PBEsol calculations in Quantum ESPRESSO 7.5 are used to find at which pressure the lattice parameter a of BaZrAl2O6 (P4/mmm) equals 3.6805 Å, within 0.0050 Å. The accessible settings are limited to 0, 5, 10 and 20 GPa, and no intermediate values can be run.

The search starts at 0 GPa, which gives 3.7339 Å. Because pressure usually shortens the lattice parameters, a value that is too high indicates which side to search next. The choice is 5 GPa, giving 3.7060 Å. Using a straight line through the last two runs, the estimate is about 9.6 GPa. The nearest setting, 10 GPa, yields 3.6805 Å. This is within the tolerance of the target, and the search ends.